Using UPET with PET-MAD-S 1.6+D3(BJ), we locate the biaxial strain in the (100) plane at which In4Se3S (Cm) reaches a density of 5.17 g/cm³ to within 0.02 g/cm³. The available settings are limited to -3, -1.5, 0, +1.5 and +3 %.

The search begins at 0 %, which gives 5.30 g/cm³. So far the result is too high. From physics, stretching a crystal usually lowers its density. This points to +1.5 %, and the run gives 5.20 g/cm³.

Since the previous step falls short, we proceed in the same direction to +3 %, which yields 5.11 g/cm³. No setting meets the tolerance. The target of 5.17 g/cm³ lies between the results for +1.5 % and +3 %, which are neighbouring settings, but neither result falls within the tolerance. The closer of the two is +1.5 %, with 5.20 g/cm³. A linear interpolation between the two results reaches the target at about +2.0 %.